**Search over biaxial strain in the (001) plane for a target maximum zone-centre phonon frequency without LO shift of Rb2BrCl (P4/mmm)**

The aim is to find the biaxial strain in the (001) plane at which Rb2BrCl (P4/mmm) has a maximum zone-centre phonon frequency without LO shift of 115.09 cm⁻¹, within 0.50 cm⁻¹. Each run is a PBE calculation in VASP. The available settings are -1.5, 0, +1.5 and +3 %, and runs at any other setting are not possible.

Starting at 0 % gives 120.90 cm⁻¹. Since one run cannot show the direction, and the value is above the target, the next run is at +3 %. It yields 114.99 cm⁻¹. This is within the tolerance, and the search ends after two runs.